The task is to find the strain along [0001] under uniaxial stress that gives MnS (R-3m) a mean nearest-neighbour distance of 2.565 Å, to within 0.001 Å. The runs use MACE-MPA-0 in MACE. Calculations are available only at the following settings: -0.8, 0, +0.8 and +1.6 %.

We start at 0 % and obtain 2.559 Å.

The value so far is too low. Since stretching a crystal usually moves its atoms apart, the next run moves to +0.8 %, which gives 2.562 Å.

Drawing a straight line through the last two results puts the target near +1.60 %. At the nearest setting, +1.6 %, the result is 2.565 Å.

With this value inside the tolerance, no further runs are needed.